Reaching a target uniaxial stress for Fe7Ni (Im-3m) by varying the strain along [110] under uniaxial stress

At which strain along [110] under uniaxial stress does the uniaxial stress of Fe7Ni (Im-3m) reach 5.676 GPa, within 0.600 GPa? We answer this with EAM calculations in LAMMPS. We can run calculations at -3, -1.5, +1.5 and +3 %, and at no other settings.

The first run, at +1.5 %, gives 2.985 GPa. It is well established that more stretching needs more tensile stress. With the current value too low, the sensible next choice is +3 %, and it yields 5.983 GPa. The result falls within the tolerance, which completes the search in two runs.